At which biaxial strain in the (0001) plane does the minimum direct gap of LiTa2AgO6 (R3) come to 2.21 eV, within 0.01 eV? This is determined by calculations with PBEsol in SIESTA. The crystal structures were relaxed with PBE beforehand. The search is confined to -3, -2, -1 and 0 %, since runs are possible at these settings only.

A first run at 0 % gives a value of 2.29 eV. Setting -2 % was chosen next. The first run, at the end of the available range, had given a value above the target, which leaves only settings on one side. The run with -2 % gives 2.21 eV. This agrees with the target within tolerance, which ends the search.